Among 13 crystals of space group C2/m, we seek one whose minimum direct gap is 2.3 eV, within 0.1 eV. Calculations with r2SCAN in GPAW check the candidates one at a time.

Earlier calculations supply one number per candidate: its volume per atom. The table gives these numbers.

| candidate | volume per atom (Å³) |
|---|---|
| Si | 21.01 |
| ZrSi3O8 | 8.97 |
| Y2Sc3N5 | 12.72 |
| AgPSe2 | 23.59 |
| Ti4Pb2O9F2 | 12.45 |
| Ta2O5 | 17.48 |
| Ge3Te2Se | 24.91 |
| Hf2SiGeO8 | 10.58 |
| NaTi2BiO6 | 15.32 |
| Li2YScS4 | 19.25 |
| SiGe3O8 | 8.96 |
| Li2ScSbS4 | 19.26 |
| Ca2TaBiO6 | 13.95 |

For crystals of space group C2/m, earlier results point one way. When the volume per atom is larger, the minimum direct gap is mostly smaller. That helps decide which candidate to try.

For Ge3Te2Se, the first candidate, the minimum direct gap is 0.2 eV. To bring the value up, we need a smaller volume per atom. NaTi2BiO6 has 15.32 Å³ and gives 3.2 eV. A linear estimate puts the ideal volume per atom at about 18.20 Å³. Among those left, Ta2O5 is nearest with 17.48 Å³. It gives 3.8 eV. The rule of thumb fails for Ta2O5. Its result lies further off. Clearly the volume per atom is not the only factor, so the search goes on. To bring the value down, we need a larger volume per atom. AgPSe2 has 23.59 Å³ and gives 0.3 eV. Fitting a straight line to the last two results gives a volume per atom of about 20.10 Å³. So Li2ScSbS4 is next, at 19.26 Å³. Its result is 1.6 eV. That falls short. Next is Li2YScS4, whose volume per atom is smaller at 19.25 Å³. The calculation yields 2.3 eV. That is close enough to 2.3 eV. The search among the crystals ends here.